Here we search 12 crystals of space group P6_3mc for one with a density of 4.54 g/cm³, accepting a deviation of 0.20 g/cm³. The calculations, made one candidate at a time, use PET-OMAD-S+D3(BJ) in UPET 0.3.1.

The following table lists the known mean atomic mass of each crystal.

| candidate | mean atomic mass (u) |
|---|---|
| TiSiC2 | 24.99 |
| NaMgP | 26.09 |
| Mg3TeSe2 | 59.74 |
| SrNiO3 | 38.86 |
| HfSiC2 | 57.65 |
| SiC | 20.05 |
| ZrSiC2 | 35.83 |
| SiSnC2 | 42.70 |
| MgZnO2 | 30.42 |
| NbBiC2 | 81.48 |
| WTeSe | 130.14 |
| Zn3TeSe2 | 80.28 |

Within crystals of space group P6_3mc, earlier results show that the density is mostly higher when the mean atomic mass is higher. This observation guides the choice that follows. A first calculation is made for SiSnC2. The result is 5.53 g/cm³. We are above the target, so we look for a lower mean atomic mass. The choice falls on MgZnO2, with 30.42 u, which gives 4.34 g/cm³. This completes the search: MgZnO2 reaches 4.34 g/cm³, which meets the target. It took two runs in all.